Of 12 films that contain oxygen, which reaches a work function of 4.689 eV, within 0.200 eV? Calculations with PBEsol in the unnamed plane-wave code answer this, one candidate at a time. For each candidate, the mean nearest-neighbour distance from earlier calculations is:

```
candidate        crystal structure                    film  mean nearest-neighbour distance (Å)
CuWO4(010)                    P2/c                  16.6 Å                                1.852
SrYCoO4(100)                  I4mm                   7.4 Å                                2.017
NaCoO2(11-20)                 R-3m                   5.8 Å                                1.957
Ti8Cr4C3O3(110)                  –  7 Å, Cr at the surface                                2.026
Ba2CuO3(100)                  Immm                   7.5 Å                                2.104
Sr2Ca2Bi2O(100)               Imm2                   7.2 Å                                2.691
TiWO4(100)                    Pmma                   3.9 Å                                1.848
Gd2SeO2(10-11)               P-3m1                   9.0 Å                                2.317
WO2(001)                    rutile                   9.3 Å                                1.950
NbWO4(010)                    Cmmm                  10.6 Å                                1.955
TiIrO4(010)                   Cmmm                   9.7 Å                                1.925
Sr2CrO4(001)                I4/mmm                   6.3 Å                                2.104
```

For films that contain oxygen, earlier results link a larger mean nearest-neighbour distance to a smaller work function in most cases. The choice follows this rule. First candidate: Ti8Cr4C3O3(110). Its work function comes out as 3.613 eV. The result lies below the target, so CuWO4(010) is tried next, as its mean nearest-neighbour distance is smaller (1.852 Å). It gives 7.433 eV. Following a linear estimate, the target should lie at a mean nearest-neighbour distance of about 1.977 Å. No remaining crystal is closer to this than NaCoO2(11-20), at 1.957 Å. Its result is 3.351 eV. Drawing a straight line through the two most recent results points to a mean nearest-neighbour distance of roughly 1.923 Å. Among the candidates left, TiIrO4(010) lies closest, at 1.925 Å, and its calculation returned 5.726 eV. The value lies above the target, so NbWO4(010) is chosen for its larger mean nearest-neighbour distance, 1.955 Å. It yields 4.613 eV. The result is within the tolerance. This crystal is the one sought, found after five runs.